### Target electron affinity of Si3Sn (P-3m1) and the corresponding thickness of a hydrogen-capped film with (10-10) faces

For Si3Sn (P-3m1), the thickness of a hydrogen-capped film with (10-10) faces that brings the electron affinity to 3.83 eV within 0.02 eV was sought through calculations with PBE in VASP. The settings available for the runs are limited to 3.5, 7, 10.5 and 14 Å.

The calculation at 10.5 Å, the first of the series, gave 3.95 eV. The result exceeds the target. Since one run cannot indicate the direction, a further run was made at 7 Å, which yielded 3.84 eV. This lies within the tolerance, and the search was ended after two runs.